Matching a target band gap within crystals that contain aluminium

Sought is a crystal among 12 crystals that contain aluminium whose band gap lies within 0.20 eV of 3.41 eV. Calculations use PBE in ABINIT, one candidate after another. All structures come from an earlier relaxation with PBEsol, a different method.

Each candidate's mean atomic mass is listed here:

```
candidate  structure  mean atomic mass (u)
Al2Ga2CO4         Cc                  29.9
Al5W          P6_322                  53.1
AlRh            R-3m                  64.9
ScAlN2         P-3m1                  25.0
Ba2TaAlO6     P4/mmm                  57.9
Al5Ga3N8          Cm                  28.5
Ti2Al3Ru       I-4m2                  46.3
Al2TlAsC        P4mm                  69.1
AlBN2            R3m                  16.5
Al2B2SbP3       Fmm2                  36.3
ScAl3O6          R-3                  22.2
LaLuAl2O6        R32                  46.4
```

Guide for the choice: in earlier results for crystals that contain aluminium, the band gap is mostly smaller where the mean atomic mass is higher.

1. For ScAl3O6, the first candidate, the calculation gives 5.08 eV.
2. To bring the value down, Al2B2SbP3 is taken next, since its mean atomic mass is higher (36.3 u). The result is 0.00 eV.
3. From the last two results, a linear estimate points to a mean atomic mass of about 26.8 u. Of the remaining crystals, Al5Ga3N8, at 28.5 u, is nearest. It gives 3.29 eV.

That matches the target of 3.41 eV, and the search stops after three runs.